The density of Sc3AlInN5 (R3m) was to be brought to 5.15 g/cm³, within 0.01 g/cm³, by choosing the biaxial strain in the (10-10) plane. Each run used r2SCAN in VASP. Runs were possible only at -1.5, -0.75, 0, +0.75 and +1.5 %.

The first run, at 0 %, gave 5.20 g/cm³.
The value so far was too high. Since stretching a crystal usually lowers its density, the next run used +0.75 %, which gave 5.14 g/cm³.
The result fell inside the tolerance, so no further runs were made. The search took two runs.